**The minimum direct gap of crystals with the zinc-blende structure: looking for a match**

We search 10 crystals with the zinc-blende structure for a minimum direct gap of 4.110 eV, allowing 0.100 eV either way. One candidate at a time, the minimum direct gap is calculated with HSE06 in VASP.

From earlier calculations, we already know the volume per atom of each candidate. The table below lists these values.

```
candidate  volume per atom (Å³)
GaAs                     22.856
GaN                      11.368
SiSn                     27.058
CdTe                     35.330
InSb                     35.017
BeTe                     22.285
CdSe                     29.046
BAs                      13.568
GaP                      20.342
MgS                      22.642
```

Among crystals with the zinc-blende structure, a larger volume per atom usually goes with a smaller minimum direct gap, according to earlier results. This helps us decide which candidate to try next.

Starting with SiSn, we find a minimum direct gap of 1.444 eV. We are too low, which points to a crystal with a smaller volume per atom. With 13.568 Å³, BAs fits, and it gives 4.145 eV. This crystal matches the target of 4.110 eV, so the search ends after two runs.